**Crystals that contain aluminium: search by Debye temperature**

We search 12 crystals that contain aluminium for a Debye temperature of 409 K within 10 K, running MACE-MPA-0 in MACE for one candidate after another. The mean nearest-neighbour distance of each candidate is known from earlier calculations:

```
candidate     structure  mean nearest-neighbour distance (Å)
ScAl2InS6            R3                                2.455
AlIn3Sb3N          P3m1                                2.554
AlW2               Fmmm                                2.658
Al2CoPt            P2_1                                2.450
CrAlMoC          P6_3mc                                2.173
YAlInN3            P3m1                                2.243
Ta2Al3Ni           R-3m                                2.588
Al2CoNi3           P4mm                                2.457
Al4CoPtRh2         Cmmm                                2.550
AlGa2Ag3O6         C2/m                                2.006
AlIn2AsP2         I-4m2                                2.510
Al2In4Sb3As3         C2                                2.607
```

Previous results for crystals that contain aluminium show mean nearest-neighbour distance and Debye temperature moving in opposite directions in most cases, with a larger mean nearest-neighbour distance usually paired with a lower Debye temperature. This guides the selection.

For AlIn2AsP2, the first candidate, the calculated Debye temperature is 302 K. Too low. The next candidate, YAlInN3, has a smaller mean nearest-neighbour distance of 2.243 Å and gives 479 K. Above the target, so the search turns to a larger mean nearest-neighbour distance. ScAl2InS6, at 2.455 Å, yields 390 K. A linear estimate from the last two results points to a mean nearest-neighbour distance near 2.410 Å. The closest remaining candidate is Al2CoPt, at 2.450 Å, with a result of 416 K. With this result, the sought crystal is found and the search is complete.